The aim is to find the strain along [010] under uniaxial stress at which the density of Fe3CoB4 (Pm) equals 7.049 g/cm³ to within 0.005 g/cm³. Calculations were performed with PBE in VASP 6.6.1. Within this data set, the setting takes the values -3, -1.5, 0, +1.5 and +3 % only.

The search starts at 0 %, with a result of 7.073 g/cm³. The result is too high. The side of the next step is fixed by the fact that stretching a crystal usually lowers its density, and the run at +1.5 % gave 7.047 g/cm³. With this result inside the tolerance, the search is complete. It required two runs.